Which pressure brings the lattice parameter c of GaHgCl4 (P-1) to its target value

Using HSE06+D3 in VASP, we searched for the pressure that brings the lattice parameter c of GaHgCl4 (P-1) to 9.1975 Å, with a tolerance of 0.0300 Å. The calculations could only be carried out at 0, 1, 2 and 4 GPa, so the answer has to be read from these settings.

We began at 0 GPa and obtained 9.4430 Å. Since pressure usually shortens the lattice parameters, and the value found so far was too high, the search shifted to 2 GPa, where the result was 9.0622 Å.

A linear estimate from the latest two points places the target at roughly 1.3 GPa, and the run at the nearest setting, 1 GPa, returned 9.1969 Å. That is close enough to the target of 9.1975 Å, and no further runs were needed.